Our aim was to identify, among 15 crystals of space group I4/mcm, a crystal with an effective electron mass of 0.12 mₑ to within 0.02 mₑ. Each candidate's effective electron mass was calculated in turn with PBE in VASP.

The table below lists the band gap of the candidates, taken from calculations carried out earlier.

```
candidate	band gap (eV)
CaZrO3	3.736
MgGeO3	2.200
MgZrO3	1.998
LaScO3	3.317
KBa4P3O	1.282
InTlSe2	0.746
PbZrO3	2.177
YGaO3	3.582
GaInO3	0.414
KInTe2	0.998
SrZrO3	3.641
CsBa2Br5	4.329
MgHfO3	2.064
NaGaSe2	1.599
Ba4NaSb3O	0.609
```

Since earlier work on crystals of space group I4/mcm found that a larger band gap usually accompanies a larger effective electron mass, the candidates were chosen with this in mind.

1. The first candidate was NaGaSe2, whose effective electron mass came out as 0.35 mₑ.
2. That was higher than wanted, so the search continued with GaInO3, which has a smaller band gap at 0.414 eV. Its result was 0.12 mₑ.

This is the crystal that was sought, so the search ended here after two runs.